Which of 10 films with (10-10) faces has an ionisation energy of 6.027 eV, within 0.100 eV? The ionisation energy is calculated with r2SCAN+rVV10 in VASP, one candidate at a time. The structures used here come from an earlier relaxation with PBE.

The table below gives the band gap of every candidate, taken from earlier calculations.

| candidate | crystal structure | film | band gap (eV) |
|---|---|---|---|
| SiC(10-10) | wurtzite | 13.4 Å, H-capped | 2.982 |
| CdTe(10-10) | wurtzite | 12.1 Å | 1.564 |
| Lu2Sc4Al3N9(10-10) | – | 8 Å, Lu at the surface | 0.684 |
| AlN(10-10) | P6_3/mmc | 14.3 Å | 2.138 |
| SiGe3(10-10) | P6_3mc | 7.0 Å, H-capped | 1.238 |
| Y2Sc4Al3N9(10-10) | – | 8 Å, Y at the surface | 0.639 |
| Sc2AlN3(10-10) | – | 8 Å, Sc at the surface | 1.022 |
| Sc4Al3Ga2N9(10-10) | – | 8 Å, Ga at the surface | 0.241 |
| InP(10-10) | wurtzite | 14.6 Å | 1.171 |
| MgS(10-10) | P6_3mc | 7.0 Å | 3.256 |

Earlier results for films with (10-10) faces show that those with a larger band gap mostly have a higher ionisation energy. This guides the choice of candidates. For Lu2Sc4Al3N9(10-10), chosen first, the result is 3.561 eV. The value is too low. Moving to a larger band gap, we calculate SiC(10-10), whose band gap is 2.982 eV, and obtain 5.139 eV. A candidate with a larger band gap should bring the value up. The next one is MgS(10-10), whose band gap is 3.256 eV, and it gives 6.924 eV. In all, three runs were made, with 6.027 eV as the aim. The results and the guiding rule narrow the band gap of the wanted crystal to the range from 2.982 eV to 3.256 eV. No candidate still untried lies in this range, so the search closes without a match. The best result was SiC(10-10)'s, at 5.139 eV.